### Looking through crystals of two elements for a set elastic constant C11

Which of 11 crystals of two elements has an elastic constant C11 of 59 GPa, within 4 GPa? The elastic constant C11 is calculated with SevenNet-0+D3(BJ) in SevenNet 0.13.0, one candidate at a time.

For each candidate, the mean nearest-neighbour distance comes from earlier calculations. They are listed below.

| candidate | mean nearest-neighbour distance (Å) |
|---|---|
| Sn3N4 (I-43d) | 2.07 |
| ZnCl2 (P4_2/nmc) | 2.29 |
| Sn3N4 (P6_3/m) | 2.05 |
| Cu2O (Pn-3m) | 1.83 |
| GaN (wurtzite) | 1.95 |
| Cu2S (Pn-3m) | 2.11 |
| CdBr2 (R-3m) | 2.80 |
| MgBr2 (CdI2 type) | 2.68 |
| Sb2S3 (R-3m) | 2.70 |
| Cu2Se (Pn-3m) | 2.25 |
| KBr (rock salt) | 3.28 |

In earlier results for crystals of two elements, those with a larger mean nearest-neighbour distance mostly had a lower elastic constant C11. This rule shapes which candidate comes next. Starting with Cu2O, we get 120 GPa. That is too high, so the next candidate should have a larger mean nearest-neighbour distance. The choice is Cu2S, whose mean nearest-neighbour distance is 2.11 Å. It gives 61 GPa. This crystal matches 59 GPa closely enough. The search is over.